Goal of this workflow: among 8 films with (100) faces that contain germanium, find one whose work function is within 0.03 eV of 4.46 eV. The candidates are calculated one at a time in the unnamed code at the PBEsol level. Here is the mean nearest-neighbour distance for each candidate, as found in earlier calculations.

| candidate | crystal structure | film | mean nearest-neighbour distance (Å) |
|---|---|---|---|
| W3Si5Ge(100) | Fmm2 | 9.1 Å | 2.523 |
| BaMgAgGe2(100) | I-4m2 | 6.8 Å | 2.738 |
| ZrTiSi2Ge2(100) | C2 | 8.7 Å | 2.571 |
| Ni3Pd5Ir2Ge10(100) | – | 9 Å, Ir at the surface | 2.416 |
| CoGe(100) | – | 11 Å, Co at the surface | 2.341 |
| NiPdGe(100) | Pmn2_1 | 3.9 Å | 2.419 |
| CoIrSiGe(100) | P2_1 | 4.6 Å | 2.391 |
| W2MoSi4Ge2(100) | Fmm2 | 9.2 Å | 2.541 |

Among films with (100) faces that contain germanium, a larger mean nearest-neighbour distance has mostly gone with a smaller work function in earlier results, and the search uses this to choose candidates.

1. To begin, we calculate BaMgAgGe2(100) and obtain 3.59 eV.
2. Since we fell short, the next choice is W3Si5Ge(100), with a smaller mean nearest-neighbour distance of 2.523 Å. Its result is 4.45 eV.

Since the value is within the tolerance, this is the crystal the search was meant to find.